The mean nearest-neighbour distance of TaNbSe3 (P2_1/m) depends on the pressure. Using PBE in VASP, we search for the setting that brings it to 2.5782 Å, within 0.0010 Å. Each run must use one of the following settings: 0, 2, 4 and 6 GPa.

We begin at 0 GPa and obtain 2.5872 Å. Because the current value is too high and pressure usually brings the atoms closer together, the setting is moved accordingly. The run at 2 GPa gives 2.5783 Å. With this value the target of 2.5782 Å is met within the tolerance, and the search is finished.